## Worked exercise: setting the volume per atom of Zr3GaMo3Sn (R3) through the strain along [1-100] under uniaxial stress

Task: find the strain along [1-100] under uniaxial stress that gave Zr3GaMo3Sn (R3) a volume per atom of 18.590 Å³, to within 0.006 Å³. The calculations were done with MACE-MPA-0 in MACE. The available settings were 0, +0.75, +1.5 and +2.25 %, and no calculations were made between or beyond them.

We began at 0 % and obtained 18.456 Å³. Given a value that was too low, and given that stretching a crystal usually gives it more volume, the search moved to +0.75 %. The calculation returned 18.498 Å³. The linear estimate from the last two runs was about +2.39 %. The closest setting available was +2.25 %, and it gave 18.586 Å³. With the result inside the tolerance around the target of 18.590 Å³, the search finished after three runs.